We looked for the share of Cd replaced by Hg at which the volume per atom of CdTe (zinc blende) comes to 33.40 Å³, allowing a tolerance of 0.02 Å³. Each run used LDA in VASP. Bear in mind that we can only look at 0, 25, 50 and 75 %, since those are the settings for which runs can be done here.

At 0 %, the starting point, the result is 33.11 Å³.

The first run sat at one end of the available settings and its value came out too low. That leaves only the settings on one side, so the next run uses 25 %, which gives 33.23 Å³.

From the last two runs, a linear estimate places the target at about 60 %. At 50 %, the closest available setting, the result is 33.39 Å³.

That meets the target within the tolerance, which ends the search after three runs.